**Search for a target electron affinity among films with (010) faces**

The target was an electron affinity of 4.93 eV, within 0.10 eV, and the candidates were 12 films with (010) faces. I calculated them one at a time with r2SCAN in VASP 6.6.1. The structures were not relaxed in these runs, as that had already been done with PBE. Earlier calculations had given the band gap for every candidate, listed below.

| candidate | crystal structure | film | band gap (eV) |
|---|---|---|---|
| Al2GaP3(010) | Imm2 | 5.8 Å | 0.85 |
| Al4InAs2P3(010) | Cm | 8.0 Å | 1.64 |
| SnPb2SeS2(010) | Cm | 6.4 Å | 0.74 |
| CuAsS(010) | Pnma | 5.7 Å | 1.10 |
| Si2Ge2SnC(010) | Cm | 3.7 Å | 0.93 |
| Ta2O5(010) | Cmmm | 6.6 Å | 2.32 |
| BaI2(010) | Pnma | 8.2 Å | 4.17 |
| Na2Te(010) | Pnma | 9.6 Å | 2.20 |
| GaInN2(010) | Cm | 5.1 Å | 0.83 |
| NbAlO4(010) | Cmmm | 13.2 Å | 2.06 |
| GePbO4(010) | Cmmm | 13.7 Å | 0.22 |
| RuP4(010) | P-1 | 13.2 Å | 0.28 |

Among films with (010) faces, earlier results showed band gap and electron affinity mostly moving in opposite directions: a larger band gap usually meant a smaller electron affinity. This guided the choice.

The first candidate was Na2Te(010), and its electron affinity came out as 2.20 eV. Since the value was too low, I went for GePbO4(010), with a smaller band gap of 0.22 eV. It came out at 7.53 eV. A straight line through the last two results put the target at a band gap of about 1.19 eV. Of the crystals left, CuAsS(010) came nearest (1.10 eV), and it gave 4.00 eV. Joining the last two results with a straight line gave about 0.87 eV for the band gap needed. I picked Al2GaP3(010) (0.85 eV), the nearest one left, and got 4.94 eV. With this crystal inside the tolerance, the search was complete after four runs.